For Zn3Cd2TeSe4 (Imm2), the biaxial strain in the (001) plane is varied until the density equals 5.65 g/cm³ within 0.02 g/cm³. Each run is a Stillinger-Weber calculation in LAMMPS. Calculations can be carried out for -3, -1.5, 0, +1.5 and +3 % only, and at no other setting.

Run 1 at 0 %: 5.57 g/cm³. Stretching a crystal usually lowers its density. With the value too low, this points to −3 % as the next setting. Result: 5.74 g/cm³. From a straight line through the two latest results, the target falls at roughly −1.4 %. The closest available setting is −1.5 %. It yields 5.66 g/cm³. The result meets the target of 5.65 g/cm³ within tolerance. The search ends after three runs.

The runs are summarized below in the sequence in which they were carried out.

| strain (%) | density (g/cm³) |
|---|---|
| 0 | 5.57 |
| −3 | 5.74 |
| −1.5 | 5.66 |